Choosing the strain along [001] under uniaxial stress that gives Al2CoRu (P4/mmm) its target density

Problem: at which strain along [001] under uniaxial stress does the density of Al2CoRu (P4/mmm) reach 7.14 g/cm³, to within 0.01 g/cm³? This is answered by calculations with PBEsol in the unnamed code. Only -3, -1.5, 0, +1.5 and +3 % may be used as settings for the runs.

Starting at 0 %, the calculation gives 7.23 g/cm³. The current result is too high. Given that stretching a crystal usually lowers its density, +1.5 % is the sensible next choice, and it yields 7.18 g/cm³. A straight line through the last two runs reaches the target at about +2.7 %. The nearest available setting is +3 %, which gives 7.15 g/cm³. The result agrees with the target of 7.14 g/cm³ within the tolerance, so no further runs are needed.

The table below lists every run described above, in the order in which it was carried out.

```
strain (%)  density (g/cm³)
0                      7.23
1.5                    7.18
3                      7.15
```